The goal is a crystal with a change in volume per atom of 6.48 %, within 0.30 %, from a pool of 10 point defects in crystals that contain oxygen. Calculations with r2SCAN, run in the unnamed code, check the candidates one by one.

Earlier calculations supply one number per candidate, the distance to the site's neighbours:

```
candidate  crystal structure                      defect  mean distance to neighbours (Å)
Sr2VReO6               Fm-3m                     16.7% N                            1.855
Bi2SeO2               I4/mmm  Au-doped, cell of 25 atoms                            2.548
MgZn4CdO6                 Cm  Cl-doped, cell of 24 atoms                            2.432
SrZrO3                  Pnma                     4.17% P                            2.469
MgTa2O6             P4_2/mnm  Zr-doped, cell of 36 atoms                            2.084
SnO2                    Pa-3  Mn-doped, cell of 48 atoms                            1.953
ThGeO4              I4_1/amd  Ta-doped, cell of 36 atoms                            2.242
Mg2VO4                spinel  Fe-doped, cell of 28 atoms                            1.905
ScTaO4                  P2/c  Nb-doped, cell of 24 atoms                            2.009
BiVO4               I4_1/amd  Ti-doped, cell of 36 atoms                            1.816
```

Within point defects in crystals that contain oxygen, earlier results link a larger distance to the site's neighbours to a larger change in volume per atom in most cases. That link steers the choice. The search starts with Fe-doped Mg2VO4, whose change in volume per atom turns out to be 0.61 %. The value falls short, which calls for a larger distance to the site's neighbours. Next comes SrZrO3 with 4.17% P, with 2.469 Å, and it yields 3.29 %. Since the result is too low, the search turns to Au-doped Bi2SeO2, whose distance to the site's neighbours is larger at 2.548 Å. Its result is 6.29 %. This is the crystal the search was looking for, found after three runs.